## Adjusting strain along [110] under uniaxial stress to reach a target volume per atom for InP (zinc blende)

The aim is to find the strain along [110] under uniaxial stress at which the volume per atom of InP (zinc blende) reaches 25.010 Å³, within 0.020 Å³. This is determined with Vashishta calculations in LAMMPS. Runs are available at -2.4, -1.2, 0, +1.2 and +2.4 % and at no intermediate or further settings.

A first run at 0 % results in 25.262 Å³.

It is known that stretching a crystal usually gives it more volume. With the current value too high, this points to -2.4 % as the next setting. The run gave 25.022 Å³. Since this is close enough to 25.010 Å³, the search is complete.